The strain along [100] under uniaxial stress required for Si5GeN8 (Cc) to have a volume per atom of 10.593 Å³, within a tolerance of 0.007 Å³, is found through a series of r2SCAN calculations in VASP. Calculations are available only at the settings -2.4, -1.6, -0.8 and 0 %.

Starting at 0 %, the calculation returns 10.729 Å³. Physical reasoning fixes the next step. The present value is too high, and stretching a crystal usually gives it more volume, so the search continues with -0.8 %, giving 10.684 Å³. The last two runs, joined by a straight line, point to roughly -2.42 %. At -2.4 %, the closest setting that can be used, the result is 10.595 Å³. This satisfies the tolerance, which concludes the search.